Searching crystals that contain aluminium for a given minimum direct gap

We look among 14 crystals that contain aluminium for one whose minimum direct gap equals 4.864 eV to within 0.200 eV. Each candidate in turn receives an HSE06 calculation in VASP. The geometries rest on PBEsol, with which we relax each crystal before the calculations reported here. For every candidate the mean atomic mass is already known. The table gives it.

| candidate | structure | mean atomic mass (u) |
|---|---|---|
| ScAlP2 | P3m1 | 33.47 |
| AlPO4 | P2_1 | 20.33 |
| YbLaAl2O6 | P-3m1 | 46.19 |
| Al3InSb4 | Amm2 | 85.35 |
| AlIn3O6 | R3 | 46.74 |
| LiAlO2 | P4_12_12 | 16.48 |
| Al5GaAs6 | Pmm2 | 54.51 |
| Al2Ga2SbAs3 | Amm2 | 67.49 |
| Al4SbAs2P | Cm | 51.31 |
| Al4AsP3 | R3m | 34.47 |
| SrAlGeH | P3m1 | 47.06 |
| AlIn2Sb3 | I-4m2 | 103.65 |
| Al2Ga2Sb3P | P-4m2 | 73.71 |
| ScAlO3 | P6_3/mmc | 23.99 |

The choice of the next candidate follows a trend seen in earlier results for crystals that contain aluminium: a higher mean atomic mass mostly comes with a smaller minimum direct gap. We take Al4AsP3 first and obtain a minimum direct gap of 3.017 eV. The value lies below the target. We therefore choose LiAlO2, with a lower mean atomic mass of 16.48 u, and obtain 6.526 eV. From a linear estimate through the last two points, the target requires a mean atomic mass near 25.00 u. The nearest remaining candidate is ScAlO3, at 23.99 u, which gives 4.955 eV. Here the result agrees with the target of 4.864 eV, which identifies this crystal as the one sought.